A search over share of Si replaced by C for the wanted lattice parameter a of Si (diamond)

Take Si (diamond). We change its share of Si replaced by C until the lattice parameter a is 3.5670 Å, within 0.0900 Å. The calculations are MACE-MPA-0, done in MACE. Nothing between the listed points is computed. The available settings are 0, 12.5, 50 and 100 %.

We start at 12.5 %. The result is 5.1757 Å. The value is above the target. We do not yet know the direction, so the next run is at 50 %. That gives 4.3865 Å. The last two runs define a straight line. That line reaches the target around 89 %. So we go to 100 %, which gives 3.5779 Å. This is close enough to 3.5670 Å. We are done, after three runs.